The question is at which biaxial strain in the (110) plane the band gap of Cu2ZnSnS4 (I-4) reaches 0.386 eV, within 0.006 eV. I answered it with r2SCAN calculations in VASP. Any run would have to use one of 0, +0.8, +1.6 and +2.4 %.

At 0 %, the first result is 0.507 eV. My first run sat at the very end of the available settings. Its value came out too high. So the search can only move in one direction. I ran +1.6 % next. The result is 0.454 eV.

The direction was right, the distance too short. The next run, at +2.4 %, gives 0.389 eV. This one is within the tolerance. The search is finished.